The question is which of 16 films with (001) faces has an electron affinity of 3.72 eV, within 0.10 eV. I calculate the electron affinity for one candidate at a time with revTPSS in VASP. Before these calculations, I had relaxed the crystal structures with r2SCAN. From earlier calculations I already have the band gap for every candidate:

```
candidate     crystal structure    film  band gap (eV)
AlSiP3(001)                Pnma   6.1 Å          1.286
CaMoO4(001)              I4_1/a  11.3 Å          3.468
Ag4WO4(001)              I4/mmm   9.7 Å          1.449
MgTi2O5(001)               Cmcm  10.0 Å          2.423
Pb3Se2S(001)               Immm  19.2 Å          0.310
CsClO4(001)               F-43m   4.0 Å          5.803
InI(001)                   Cmcm  11.7 Å          1.843
PbS(001)              rock salt   6.0 Å          1.837
GeO2(001)                rutile   7.2 Å          0.865
PbF2(001)                  Pnma  11.5 Å          4.444
CsAgCl2(001)               Cmcm  11.1 Å          2.917
NaIO4(001)               I4_1/a   5.9 Å          2.824
PtSbAs(001)               P2_13   6.2 Å          0.337
Al2O3(001)                 C2/m  10.9 Å          3.020
SrS(001)              rock salt  17.9 Å          2.534
SiGeO4(001)             P-42_1m   5.6 Å          3.190
```

In earlier results for films with (001) faces, the ones with a larger band gap have mostly shown a smaller electron affinity. This guides which candidate I try next. I begin with AlSiP3(001) and obtain an electron affinity of 3.92 eV. The last value is too high. I continue with Ag4WO4(001), whose band gap of 1.449 eV is larger, and get 3.76 eV. This is the crystal sought. The search is complete.